### Which of the sheets that contain molybdenum has the wanted ionisation energy

The task is to find, among 15 sheets that contain molybdenum, a crystal with an ionisation energy of 8.30 eV, to within 0.10 eV. Each candidate is calculated separately with r2SCAN+D3(BJ) in VASP.

The following table gives the mean nearest-neighbour distance of the candidates, taken from earlier calculations.

```json
[
  {"candidate": "MoTe4Br", "form": "2 layers", "mean nearest-neighbour distance (Å)": 2.7557},
  {"candidate": "W2MoS6", "form": "single layer", "mean nearest-neighbour distance (Å)": 2.4044},
  {"candidate": "MoSeS", "form": "2 layers", "mean nearest-neighbour distance (Å)": 2.4406},
  {"candidate": "MoSe2", "form": "single layer", "mean nearest-neighbour distance (Å)": 2.5351},
  {"candidate": "WMoS4", "form": "2 layers", "mean nearest-neighbour distance (Å)": 2.4015},
  {"candidate": "MoS2", "form": "single layer", "mean nearest-neighbour distance (Å)": 2.4023},
  {"candidate": "Mo2Se3S", "form": "2 layers", "mean nearest-neighbour distance (Å)": 2.4633},
  {"candidate": "WMoSe4", "form": "3 layers", "mean nearest-neighbour distance (Å)": 2.5270},
  {"candidate": "W2MoSe2S4", "form": "single layer", "mean nearest-neighbour distance (Å)": 2.4281},
  {"candidate": "CdMoTeO6", "form": "2 layers", "mean nearest-neighbour distance (Å)": 1.8631},
  {"candidate": "Mo2TeSe2S", "form": "2 layers", "mean nearest-neighbour distance (Å)": 2.4923},
  {"candidate": "W3MoS8", "form": "single layer", "mean nearest-neighbour distance (Å)": 2.4044},
  {"candidate": "WMoSe2S2", "form": "single layer", "mean nearest-neighbour distance (Å)": 2.4459},
  {"candidate": "ZrMo2O8", "form": "single layer", "mean nearest-neighbour distance (Å)": 1.7824},
  {"candidate": "Mo2TeS3", "form": "single layer", "mean nearest-neighbour distance (Å)": 2.4484}
]
```

Within sheets that contain molybdenum, earlier results show that the ionisation energy is mostly lower when the mean nearest-neighbour distance is larger. Candidates are chosen with this in mind.

We start with WMoSe4 and obtain an ionisation energy of 5.15 eV. This is too low, so the next candidate has a smaller mean nearest-neighbour distance: ZrMo2O8, with 1.7824 Å. It gives 9.20 eV. The last two results, joined by a straight line, point to a mean nearest-neighbour distance near 1.9479 Å. Running CdMoTeO6, whose mean nearest-neighbour distance of 1.8631 Å is the nearest among those left, gives 8.30 eV. The search ends with this crystal, which meets the target after three runs.